Screening crystals that contain lithium for a target minimum direct gap

The goal was to identify which of 14 crystals that contain lithium has a minimum direct gap of 3.683 eV to within 0.200 eV. For this purpose, the minimum direct gap was calculated with WC in FLEUR MaX-R8.1, one candidate after another. The geometries underlying these results were relaxed with PBE in a preceding step.

The mean atomic mass of each candidate is already known and is listed in the following table.

| candidate | mean atomic mass (u) |
|---|---|
| K2LiSb (Cmcm) | 51.72 |
| Li2Se (antifluorite) | 30.95 |
| Li2CuBr2Cl (P3m1) | 45.45 |
| LiYF4 (R-3m) | 28.64 |
| NaLiICl (R3m) | 48.07 |
| Li6CdCl8 (Fm-3m) | 29.18 |
| LiZr2SbO6 (P4/mmm) | 40.71 |
| LiInO2 (P-6m2) | 38.44 |
| Li2TaNbO6 (R-3) | 38.37 |
| NaLi4Tl3S4 (P-43m) | 66.01 |
| NaLiIr2O4 (P2/m) | 59.80 |
| LiBr (rock salt) | 43.42 |
| LiNbO3 (R3c) | 29.57 |
| LiIO3 (P6_3) | 36.37 |

Among crystals that contain lithium, earlier results indicate that a higher mean atomic mass is mostly accompanied by a smaller minimum direct gap. This relation was used to select the next candidate.

We began with Li6CdCl8, for which the calculation yields 4.046 eV. As the value lies above the target, the search continued with LiNbO3, which has a higher mean atomic mass of 29.57 u and gives 3.549 eV. With agreement within the tolerance, this crystal is the one sought, found after two runs.